### Finding a target effective electron mass in crystals of space group P4/nmm

This search covers 11 crystals of space group P4/nmm. The target is an effective electron mass of 0.48 mₑ, within 0.01 mₑ, and each candidate gets its own LDA run in VASP 6.6.1.

Earlier calculations provide the following values of minimum direct gap for the candidates.

| candidate | minimum direct gap (eV) |
|---|---|
| CaClF | 5.334 |
| LiBeAs | 1.302 |
| KMgSb | 1.282 |
| BaAuTeF | 0.571 |
| MgCdO2 | 1.679 |
| KCuTe | 0.630 |
| CuBiSO | 0.678 |
| BaLiTeF | 2.496 |
| KNaTe | 2.019 |
| NaCuS | 0.450 |
| BaHI | 2.210 |

For crystals of space group P4/nmm, those with a larger minimum direct gap mostly have a larger effective electron mass. We use this to choose the next candidate.

1. First candidate: KNaTe, with 0.21 mₑ.
2. That falls short. A larger minimum direct gap should help, so we take BaLiTeF with 2.496 eV. It yields 0.48 mₑ.

This is the crystal we wanted. We stop here.